The share of Ga replaced by Al at which GaSb (zinc blende) reaches a given lattice parameter a

The question here is what share of Ga replaced by Al brings the lattice parameter a of GaSb (zinc blende) to 6.1418 Å, within 0.0030 Å. Runs with PBEsol in VASP 6.6.1 are used to find it. Within this data set, results can only be looked up at 0, 25, 50, 75 and 100 %.

At 75 %, the first calculation gives 6.1555 Å. That is too high, but one result alone does not tell which way to move. So the next run is at 25 %, which gives 6.1256 Å. A straight line through the last two runs reaches the target at about 52 %. The nearest available setting is 50 %, which gives 6.1413 Å. This meets the target of 6.1418 Å within the tolerance. The search took three runs in total.

The table below lists all of the runs described above, in the order in which they were made.

```
share replaced (%),a (Å)
75,6.1555
25,6.1256
50,6.1413
```